Which of 11 crystals that contain tungsten has a bulk modulus of 54.0 GPa, to within 1.0 GPa? To answer this, the bulk modulus is calculated candidate by candidate with PET-OMat-S+D3(BJ), using UPET 0.3.1. The starting point is the mean nearest-neighbour distance of the candidates, taken from earlier calculations and given in the following table.

```
candidate	structure	mean nearest-neighbour distance (Å)
W2TeS3	Pmc2_1	2.46
WMoSe3S	Pmn2_1	2.47
W2MoSe3S3	Cm	2.44
GaCuW2O8	P2	1.92
W2MoSe2S4	Cm	2.43
W2TeSe3	P-6m2	2.58
W2Te3Se	P-6m2	2.68
W4TeSe6S	Cm	2.52
BeWO4	F-43m	1.65
WSe2	P6_3/mmc	2.54
WS2	P6_3/mmc	2.41
```

Among crystals that contain tungsten, a larger mean nearest-neighbour distance has in earlier results mostly gone together with a lower bulk modulus. The search uses this to decide which candidate to try.

The calculation for W4TeSe6S, the first candidate, yields 55.3 GPa. Since the result lies above the target, we turn to a crystal with a larger mean nearest-neighbour distance, namely WSe2 at 2.54 Å. It gives 56.5 GPa. With WSe2 the value moved in the wrong direction, so the mean nearest-neighbour distance alone does not decide the result. Nevertheless, the search is continued. Because the last result is too high, we move to W2TeSe3, whose mean nearest-neighbour distance of 2.58 Å is larger. The calculation yields 54.6 GPa. Since the value falls inside the tolerance, the search ends here with this crystal as the one sought.